Adjusting the mean nearest-neighbour distance of Ga2TeSe (P6_3mc) by biaxial strain in the (0001) plane

The question for Ga2TeSe (P6_3mc) is at which biaxial strain in the (0001) plane its mean nearest-neighbour distance reaches 2.4773 Å, within 0.0020 Å. We answer it with PET-MAD-S 1.6+D3(BJ) calculations in UPET 0.3.1. The calculations can only be run at the following settings: -3, -1.5, 0, +1.5 and +3 %.

The first run, at 0 %, gives 2.4980 Å.

As stretching a crystal usually moves its atoms apart, and the present value is too high, the search moves towards −3 %. With this setting we obtain 2.4778 Å.

Since this lies within the tolerance, no further runs are needed. In total the search took two runs.